We seek the share of Cd replaced by Hg that brings the volume per atom of CdCN2 (R-3m) to 13.4 Å³, within 0.1 Å³, using HSE06 calculations in VASP 6.6.1. Given: calculations can be carried out at 0, 33.3, 66.7 and 100 % and at no intermediate or further setting.

First run, at 66.7 %: 13.9 Å³. Since the value is too high and one run cannot show the direction, the next run is at 100 %. It gives 14.2 Å³. A straight line through the last two runs reaches the target at about 11 %. The nearest available setting is 0 %, which gives 13.4 Å³. The result lies within the tolerance around the target 13.4 Å³. The search stops after three runs.